The aim of this search is to find the pressure at which the lattice parameter c of Ti3SnS8 (P-4m2) reaches 12.02 Å, within 0.06 Å. Each run is a SevenNet-0 calculation in SevenNet 0.13.0. Calculations are possible at 0, 5, 10 and 20 GPa. Settings in between these values are not covered.

A first run is made at 0 GPa. It gives 12.83 Å. The next setting follows from the fact that pressure usually shortens the lattice parameters. Since the value so far is too high, the run is made at 10 GPa, and the result is 11.99 Å. With this result inside the tolerance, the workflow stops, having used two runs in total. An interpolation between the runs puts the point of exactly 12.02 Å at about 9.64 GPa.